**Thickness of a film with (11-20) faces as a means of adjusting the mean nearest-neighbour distance of CoRh (WC type)**

Calculations with PBE in the unnamed code were used to find the thickness of a film with (11-20) faces at which CoRh (WC type) has a mean nearest-neighbour distance of 2.485 Å, within 0.002 Å. Calculations are available only at 4, 5.3, 6.6 and 8 Å.

The initial run at 5.3 Å resulted in 2.470 Å. The result fell short of the target. A second run at 4 Å was needed to see which way to move, and it gave 2.409 Å.

The last change moved away from the target. We therefore turned to 6.6 Å, on the other side, and obtained 2.479 Å. The last run approached the target but did not reach it. The next run, further along at 8 Å, yielded 2.485 Å. This meets the tolerance. In total, the search required four runs.